Thickness of a film with (100) faces as a route to a target mean nearest-neighbour distance in Ti2N (rutile)

Calculations with PBEsol in VASP are used to find the thickness of a film with (100) faces at which Ti2N (rutile) has a mean nearest-neighbour distance of 2.035 Å. A deviation of up to 0.002 Å is accepted. Only 4.9, 7.4, 9.8 and 12.3 Å are possible as settings for the runs.

At 4.9 Å, the first value is 2.004 Å. The first run used a setting at one end of the range, and its result was too low. Only settings on one side of it remain. The next run uses 7.4 Å and gives 2.026 Å.

That step went the right way, though not far enough. A run at 9.8 Å, further in the same direction, gives 2.035 Å. This is within the tolerance. The search is complete.